### Finding the strain along [100] under uniaxial stress that gives AuSn2Sb2 (C222) the volume per atom we want

Here is how I looked for the strain along [100] under uniaxial stress that brings the volume per atom of AuSn2Sb2 (C222) to 26.31 Å³, within 0.01 Å³. All runs used r2SCAN in the unnamed plane-wave code. Only -2.25, -1.5, -0.75 and 0 % are available as settings for these runs.

Starting at 0 %, the calculation gave 26.43 Å³.

With the current value too high, and given that stretching a crystal usually gives it more volume, the sensible next step was -0.75 %. It produced 26.38 Å³.

A linear estimate from the last two runs gives about -1.80 %. Running at -1.5 %, the nearest setting available, gave 26.31 Å³.

Since that falls inside the tolerance, no further runs were needed. In total it took three runs.